The mean nearest-neighbour distance of Bi2TeSe (P3m1) should come to 3.0287 Å, within 0.0010 Å. Calculations in GPAW 26.7.0 with PBE+D3(BJ) show at which biaxial strain in the (0001) plane this happens. Runs are possible only at 0, +0.75, +1.5 and +2.25 %.

A run at +2.25 % opens the search with 3.0353 Å. The current result is too high. It is known that stretching a crystal usually moves its atoms apart. This points to +0.75 %, which gives 3.0224 Å. A straight line through the last two runs reaches the target near +1.48 %. The nearest available setting is +1.5 %, which gives 3.0288 Å. This lies within the tolerance, so the search ends after three runs.